Selecting from crystals with the cubic Laves structure by density

The search covers 11 crystals with the cubic Laves structure. For each candidate, VASP calculates the density with TPSS. The target is 2.60 g/cm³, with a tolerance of 0.40 g/cm³.

For all candidates, the mean atomic mass is known in advance. It is listed in the following table.

```
candidate  mean atomic mass (u)
KZn2                       56.6
HfV2                       93.5
CaAl2                      31.3
TiV2                       49.9
HfCo2                      98.8
NaBi2                     147.0
CaGa2                      59.8
KSn2                       92.2
Au2Bi                     201.0
ZrV2                       64.4
KP2                        33.7
```

In earlier results for crystals with the cubic Laves structure, the mean atomic mass and the density mostly rise together. Candidates with a higher mean atomic mass are therefore expected to have a higher density. This guides the choice.

The search starts with HfV2. The result is 9.79 g/cm³. The result lies above the target. The search moves to a lower mean atomic mass. The next candidate is KP2, with 33.7 u. It yields 2.71 g/cm³. This crystal meets the tolerance. The search among candidates is complete.